Target: uniaxial stress of SiO2 (P4_32_12) equal to -0.57 GPa, tolerance 0.10 GPa. Variable: strain along [110] under uniaxial stress. Method: PET-OMat-S. Program: UPET 0.3.1. Runs are available only at the following settings: -2, -1, +1 and +2 %.

At -2 %, the calculated value is -1.10 GPa.

As more stretching needs more tensile stress, a value that is too low indicates on which side to continue. The next run uses -1 % and yields -0.55 GPa. This is within the tolerance, and the search ends.